To find the strain along [001] under uniaxial stress that brings the band gap of Zr2Cd2P3Cl3 (C2/m) to 0.695 eV, within a tolerance of 0.006 eV, a sequence of PBE+D3(BJ) calculations was run with VASP 6.6.1. Only the settings 0, +1, +2 and +3 % are accessible to the calculations, which restricts the comparison to these points.

The opening run is made at 0 % and returns 0.809 eV. A value that is too high at the very end of the range leaves only the settings on one side to be tried, and the search accordingly moved to +2 %, where the result was 0.749 eV. A straight line through the last two runs reaches the target at about +3.8 %, and the nearest available setting, +3 %, gives 0.692 eV. Since this meets the target of 0.695 eV within the tolerance, the search ended here, having required three runs in all.